For BaNaCeAsO6 (F-43m), we search for the biaxial strain in the (001) plane that yields a maximum zone-centre phonon frequency without LO shift of 827 cm⁻¹ within 6 cm⁻¹, running PBEsol calculations in VASP 6.6.1. Only the settings -4.5, -3, -1.5 and 0 % enter the calculations, so the answer must come from among them.

The search starts at 0 %, where the result is 757 cm⁻¹. The initial run, at the extreme setting, undershoots. Since nothing lies further out, the search continues inward with -1.5 %, which returns 785 cm⁻¹. Still short of the target after a step in the right direction, the search proceeds to -3 % and finds 828 cm⁻¹. The value now falls within the tolerance, which ends the search after three runs.